For 13 crystals that contain ruthenium, the degree of spin polarisation near the Fermi level is not yet known. The crystal that reaches 24.35 %, within 4.00 %, is located by calculating the candidates successively with r2SCAN in VASP 6.6.1. All structures used here were first relaxed with PBE.

The candidates, together with their known mean atomic mass, are as follows:

| candidate | mean atomic mass (u) |
|---|---|
| TaRuO4 (Cmmm) | 58 |
| BaSrRu2O6 (Fm-3m) | 52 |
| Co2CuRu (Cm) | 71 |
| NbRuPb2O6 (I4/m) | 70 |
| NiPt2RuSi4 (Pm) | 83 |
| Al4CoNi2Ru (R-3m) | 48 |
| SrRuNO2 (P4/mmm) | 47 |
| BaSrTiRuO6 (F-43m) | 47 |
| AgPtRu4 (P4/mmm) | 118 |
| CoCuRu (Imm2) | 75 |
| Ba2ZrRuO6 (Fm-3m) | 56 |
| Ba2NbRuO6 (Fm-3m) | 56 |
| Sr2ZrRuO6 (I4/m) | 46 |

Within crystals that contain ruthenium, earlier calculations show that a lower degree of spin polarisation near the Fermi level mostly accompanies a higher mean atomic mass. Candidates are chosen with this in mind. The first candidate is NiPt2RuSi4, for which the degree of spin polarisation near the Fermi level comes out as 5.37 %. As the result falls short of the target, the next candidate should have a lower mean atomic mass. CoCuRu, with 75 u, gives 2.00 %. The result for CoCuRu moved away from the target, contrary to the rule of thumb. The mean atomic mass is therefore not the only factor, and the search continues. Being too low, this result points to a crystal with a lower mean atomic mass. The choice falls on TaRuO4 (58 u), which yields 74.14 %. The last two results, joined by a straight line, suggest a mean atomic mass of about 70 u. Among the candidates not yet calculated, NbRuPb2O6 (70 u) is closest. It gives 99.90 %. The calculation for NbRuPb2O6 does not follow the rule of thumb, as the result moves away from the target. Other factors besides the mean atomic mass are evidently involved, and further candidates are considered. Since the value is too high, Co2CuRu is calculated next, its mean atomic mass (71 u) being higher. The result is 25.08 %. This crystal therefore meets the requirement, and the search ends.